We determine the thickness of a film with (11-20) faces at which the band gap of MgZnSeS (P3m1) reaches 2.11 eV, within 0.02 eV, using LDA calculations in CP2K 2026.2. All structures used here were relaxed beforehand with PBE. Calculations are available only at 6, 8.1, 10.1 and 12.1 Å.

We begin at 6 Å, which gives 2.49 eV. At the extreme setting the first result was too high, which leaves settings on one side only. The next run, at 10.1 Å, gave 2.22 eV. The change went the right way but fell short. Continuing to 12.1 Å gives 2.11 eV. The target of 2.11 eV is thus met within the tolerance, and the search stops here.

For reference, the table gives all runs in the sequence in which they were performed.

```
thickness (Å)  band gap (eV)
6                       2.49
10.1                    2.22
12.1                    2.11
```